Search for a target electron affinity among films with (110) faces

The question is which of 9 films with (110) faces has an electron affinity of 0.778 eV, within 0.100 eV. The electron affinity is calculated with WC in PySCF, one candidate at a time. The atomic positions and cell shapes had been optimized beforehand with PBEsol.

For each candidate, the band gap had already been calculated. These values are as follows.

| candidate | crystal structure | film | band gap (eV) |
|---|---|---|---|
| HgS(110) | – | 12 Å, S at the surface | 0.5 |
| Rb2IBr(110) | P4/mmm | 17.7 Å | 4.0 |
| SiGe(110) | zinc blende | 3.9 Å, H-capped | 2.1 |
| AlCuTe2(110) | I-42d | 4.2 Å | 1.7 |
| Pb5TeSe4(110) | C2/m | 8.2 Å | 0.9 |
| CsCl(110) | CsCl type | 14.4 Å | 4.6 |
| Cu5I2Cl3(110) | – | 9 Å, I at the surface | 0.8 |
| CsKSe(110) | half-Heusler | 8.5 Å | 1.6 |
| CuCl(110) | – | 9 Å, Cl at the surface | 1.1 |

For films with (110) faces, earlier calculations indicate that the electron affinity is mostly smaller where the band gap is larger. The search made use of this.

A calculation for Pb5TeSe4(110), the first candidate, yields 3.766 eV. As the value is above the target, Rb2IBr(110) is chosen next for its larger band gap of 4.0 eV, and it gives 1.727 eV. Too high a value calls for a larger band gap, so CsCl(110), with 4.6 eV, follows and gives 0.832 eV. Its result meets the target of 0.778 eV within the tolerance, which identifies it as the crystal sought.